At which isotropic strain does the band gap of CdS (zinc blende) reach 0.92 eV, to within 0.02 eV? Calculations with PBE in the unnamed code are used to find out. The choice of settings is limited to -0.73, 0, +1.96 and +4.69 %, and no further values can be calculated.

At 0 %, the starting point, the result is 1.04 eV. Too high, then. Since one run alone does not indicate the direction, we make a second at +4.69 % and obtain 0.73 eV.

From the last two runs, a linear estimate places the target near +1.82 %. The run at +1.96 %, the nearest available, yields 0.91 eV. Since this is close enough to 0.92 eV, the search ends at this point.